Here we have 10 crystals that contain lanthanum, and we want the one whose effective hole mass is 0.18 mₑ, give or take 0.03 mₑ. The effective hole mass of each candidate gets calculated with PBEsol in VASP 6.6.1, one after the other.

From earlier calculations we already know the band gap of each candidate:

| candidate | band gap (eV) |
|---|---|
| La2Lu2N3F3 (Pm) | 1.16 |
| LaSc3S6 (Imm2) | 0.92 |
| La4Se3SO2 (Pmc2_1) | 1.72 |
| KLaZnH6 (P3m1) | 1.35 |
| LaSc3O6 (Imm2) | 3.57 |
| BaLa3As3S (P-6m2) | 0.74 |
| La8Se3N4O3 (Pm) | 0.87 |
| LaSc3O6 (P3m1) | 3.23 |
| La2MgTiO6 (P4/mmm) | 1.82 |
| LaCrS3 (R-3c) | 0.36 |

We can lean on earlier results here. For crystals that contain lanthanum, a larger band gap mostly comes with a larger effective hole mass.

The first candidate is La4Se3SO2, and it gives 0.90 mₑ. That is too high, so a crystal with a smaller band gap comes next: LaCrS3, with a band gap of 0.36 eV. It gives 0.19 mₑ. So this is the crystal we were looking for.